Goal: which of 10 crystals that contain cobalt has a shear modulus of 109.41 GPa, within 3.00 GPa? Shear modulus calculated one candidate at a time, with MACE-MPA-0 in MACE.

Each candidate already has a calculated volume per atom. The values are below.

| candidate | structure | volume per atom (Å³) |
|---|---|---|
| Fe3CoNi8 | Pmmm | 11.183 |
| Co3Ni8Pt | C2/m | 11.438 |
| Nb2CoIr | P4/mmm | 15.325 |
| Co2AgIr | Pmm2 | 13.885 |
| CoNi9Pt2 | P4/mmm | 11.813 |
| Co2Pt2SiGe3 | Pm | 14.649 |
| BaFeCoAs2 | I-4m2 | 19.770 |
| TiAl2Co | R3m | 14.448 |
| Ba2NbCoO6 | P4/mmm | 13.918 |
| InFeCo4NiSb | R3m | 13.056 |

Among crystals that contain cobalt, earlier results link a larger volume per atom to a lower shear modulus in most cases. The choice follows this.

Started with TiAl2Co. Got 18.50 GPa. Under target, so smaller volume per atom next. Candidate Co3Ni8Pt, volume per atom 11.438 Å³. Result: 107.31 GPa. So this crystal meets the target of 109.41 GPa. Search finished after two runs.